**Share of Ge replaced by Si as a control on the mean nearest-neighbour distance of ZrGe3O8 (P2/m)**

This section traces a search for the share of Ge replaced by Si at which the mean nearest-neighbour distance of ZrGe3O8 (P2/m) equals 1.84 Å, within 0.01 Å, based on PBEsol calculations performed in GPAW. Calculations are available only at the following settings: 0, 33.3, 66.7 and 100 %.

The first run, at 0 %, gives 1.92 Å. With the extreme setting already giving too high a value, the search can only proceed in one direction. The next run therefore uses 66.7 %, and the value it gives is 1.84 Å. This meets the target of 1.84 Å within the tolerance, which concludes the search after two runs.